Selecting among crystals that contain carbon by cohesive energy

To find which of 12 crystals that contain carbon has a cohesive energy of 5.31 eV/atom within 0.08 eV/atom, candidates are calculated singly with RPA@HF in VASP. The crystal structures were relaxed beforehand with HSE06. For each candidate, the mean atomic mass is known in advance:

```
candidate	mean atomic mass (u)
GeSnC2 (P-4m2)	53.8
ZnCN2 (R-3m)	26.4
Si6GeC5 (P31m)	25.1
HgCN2 (R-3m)	60.2
GeSiC2 (P-4m2)	31.2
AgCSN (R3m)	41.5
AgTeCN (R3m)	65.4
MgZnC2N4 (P2/m)	21.2
CdCN2 (R-3m)	38.1
MgCN2 (R-3m)	16.1
BeCN2 (I-42d)	12.3
SiC (wurtzite)	20.0
```

Earlier data on crystals that contain carbon show that the cohesive energy is mostly lower where the mean atomic mass is higher. This holds for crystals that contain carbon and directs the search. The search starts with MgCN2, which gives 5.00 eV/atom. Too low, so the search moves to a lower mean atomic mass. BeCN2, with 12.3 u, gives 5.31 eV/atom. This is the crystal sought. The search took two runs.